Which of 9 crystals with the Heusler structure that contain tungsten has a formation energy of -0.191 eV/atom, within 0.020 eV/atom? To find out, the formation energy is calculated with PBE in Quantum ESPRESSO for one candidate at a time.

We begin from the volume per atom of the candidates, taken from earlier calculations and given in the table that follows.

| candidate | volume per atom (Å³) |
|---|---|
| AgRu2W | 15.2 |
| TaWMo2 | 16.3 |
| InRu2W | 15.8 |
| Al2NiW | 13.9 |
| NbWMo2 | 16.3 |
| Cd2RhW | 17.3 |
| AlOs2W | 14.6 |
| RuWMo2 | 15.5 |
| Mn2AlW | 12.8 |

To guide the choice, we rely on earlier results for crystals with the Heusler structure that contain tungsten: in these, a larger volume per atom is mostly found together with a higher formation energy. Our first calculation is for RuWMo2, and the result is 0.191 eV/atom. We are above the target, so a crystal with a smaller volume per atom comes next. For Al2NiW, with 13.9 Å³, the value is -0.008 eV/atom. Since the value is too high, we choose Mn2AlW, which has a smaller volume per atom of 12.8 Å³. The calculation yields -0.222 eV/atom. The outcome of this search is negative. Judging from the values already obtained and from the rule that guided the choice of candidates, the crystal sought would have a volume per atom somewhere between 12.8 Å³ and 13.9 Å³. Among the candidates not yet tried, there is none in this range. The closest value we obtained was -0.222 eV/atom, for Mn2AlW.